Search among crystals of four elements for a target formation energy

Among 11 crystals of four elements, a crystal with a formation energy of −1.251 eV/atom, within 0.100 eV/atom, is sought. Calculations with PBEsol in VASP are carried out for one candidate after another. For each candidate, the mean nearest-neighbour distance had already been calculated. These values are collected in the table below.

```
candidate	structure	mean nearest-neighbour distance (Å)
CaSn2PbO6	R3m	2.101
NbGaSe2O2	Cmmm	2.200
CoNi2RuSi8	P4mm	2.318
YScC3N6	Cm	1.413
ZrHf2Ti5N4	Amm2	2.101
NbAlSi2O8	I-4m2	1.685
HfTi2VO8	Cmmm	1.942
In3Au8Pd4Bi	I4/mmm	2.834
Hf4SiGe3S4	I-42m	2.608
Cd2Ge2AsP3	C2	2.399
Y4ScInN6	P-6m2	2.263
```

In the earlier results for crystals of four elements, the formation energy was mostly higher for crystals whose mean nearest-neighbour distance is larger. This trend guided the order in which candidates were examined.

For the first candidate, CoNi2RuSi8, a value of −0.484 eV/atom is found. The last value lies above the target. Moving to a smaller mean nearest-neighbour distance, CaSn2PbO6 (2.101 Å) is calculated, and −1.847 eV/atom is obtained. The straight line through the two latest results indicates a mean nearest-neighbour distance of about 2.196 Å. Among those left, NbGaSe2O2, at 2.200 Å, is nearest. It yields −1.215 eV/atom. The target of −1.251 eV/atom is matched within the tolerance by this crystal, and the search was closed after three runs.